### Volume per atom among crystals of four elements

In this part we want to find which of 16 crystals of four elements has a volume per atom of 31.12 Å³, within 0.30 Å³. The volume per atom is calculated for one candidate at a time with LAK in VASP. For every candidate the mean atomic mass is already known, and we list it here.

| candidate | structure | mean atomic mass (u) |
|---|---|---|
| TiCu2AgMo | I4mm | 75.8 |
| In4SbAs2P | Cm | 95.2 |
| MgHfAl2O6 | P4/mmm | 35.3 |
| ScAl2In3N6 | P31m | 44.0 |
| Al2In3BN6 | P3m1 | 41.1 |
| V2SiS2N2 | P-6m2 | 31.7 |
| Sr2TiSnO6 | Fm-3m | 43.8 |
| ZrTiCN | R3m | 41.3 |
| Zr3TaSi2Ge2 | Pm | 82.0 |
| Li3Al2GaO6 | P31m | 20.0 |
| MgPb2TeO6 | Fm-3m | 66.2 |
| Ba2WMoO6 | Fm-3m | 65.0 |
| Ba2TaAlO6 | Fm-3m | 57.9 |
| Mg2TiGeO6 | R3 | 26.5 |
| Ti4AlGeC2 | P-6m2 | 39.4 |
| ZrTiSiGe | Pmmm | 60.0 |

Our choice was guided by earlier results for crystals of four elements, where those with a higher mean atomic mass mostly also have a larger volume per atom.

First we calculated Zr3TaSi2Ge2: 18.01 Å³. Since this is too low, the next candidate should have a higher mean atomic mass. We chose In4SbAs2P (95.2 u) and got 30.95 Å³. This matches 31.12 Å³ within the tolerance, so the search is over.